At what biaxial strain in the (0001) plane does GaSe (R3m) reach a band gap of 1.04 eV, to within 0.04 eV? To find out, we run LDA calculations in CP2K at several settings. Calculations are possible at -3, -1.5, 0 and +1.5 %, and at no other settings.

Our first setting is -3 %, which gives 1.24 eV.

With the first run at the end of the range already too high, every remaining candidate lies on one side. The workflow picks 0 % and obtains 0.72 eV.

From the last two runs, a linear estimate lands at about -1.8 %. The closest setting we have is -1.5 %. There the value is 1.06 eV.

The result falls within the tolerance, which completes the search.